At which share of Cd replaced by Zn does the band gap of Cd5HgS6 (Pm) reach 1.177 eV, within 0.030 eV? We answer this with WC calculations in GPAW. The relaxed structures come from PBEsol. We can only run the calculations at 0, 20, 60, 80 and 100 %.

Starting at 100 % yields 1.268 eV. After a first run at the end of the range that came out too high, only one direction is left. 80 % gives 1.119 eV. No setting meets the target. 80 % and 100 % are neighbours, and the target of 1.177 eV lies between their results. Neither is within the tolerance. The closest is 80 %, with 1.119 eV. A straight line between the two reaches 1.177 eV at about 88 %.